# A target minimum direct gap among crystals of three elements

Goal: find, among 15 crystals of three elements, a crystal whose minimum direct gap is 1.767 eV within 0.100 eV. Calculations use PBE in GPAW 26.7.0, one candidate at a time.

Previous calculations give these formation energies for the candidates.

```
candidate         structure  formation energy (eV/atom)
RbAgCl2               P-3m1                       -1.16
Si3SnS8                  C2                       -0.56
Rb2HCl               P4/mbm                       -1.00
AlAgTe2               I-42d                       -0.36
ZnCo2Se4             spinel                       -0.38
TaGaC2               P6_3mc                        0.28
MgZnSe2                Cmmm                       -0.94
CdZnS2                P-4m2                       -0.73
KTlBr2                P-3m1                       -1.37
CaZrO3     cubic perovskite                       -3.14
Al2InP3                P3m1                       -0.48
KNbSe3                  R3m                       -0.80
HfTiSe4                  Pc                       -1.02
SnPSe3               P2_1/c                       -0.25
ZrPb3F10               Pmmm                       -2.75
```

Among crystals of three elements, a higher formation energy has mostly gone with a smaller minimum direct gap in earlier results, so the choice is made with that in mind.

Starting with Rb2HCl, the result is 3.437 eV. The result lies above the target, so the search moves to a higher formation energy. TaGaC2, at 0.28 eV/atom, gives 1.144 eV. The two most recent results, joined by a straight line, point to a formation energy of roughly -0.07 eV/atom. SnPSe3, with -0.25 eV/atom, is the nearest remaining candidate, and its calculation gave 1.428 eV. A linear estimate from the last two results places the target near a formation energy of -0.88 eV/atom. The closest remaining candidate is MgZnSe2 (-0.94 eV/atom), which gives 1.785 eV. This is the crystal we were looking for, so the search stops here.